### Finding the pressure that gives Be4TeO7 (F-43m) the mean nearest-neighbour distance I want

To find the pressure at which Be4TeO7 (F-43m) has a mean nearest-neighbour distance of 1.657 Å (within 0.002 Å), I ran a series of PET-OMat-S calculations with UPET 0.3.1. Runs are only possible at 0, 3, 6 and 12 GPa, so the answer has to come from one of those settings.

The search begins at 0 GPa, which gives 1.667 Å.

Because pressure usually brings the atoms closer together, a result that is too high points toward 3 GPa. Running that setting gives 1.658 Å.

That falls within the tolerance, so no further runs are needed.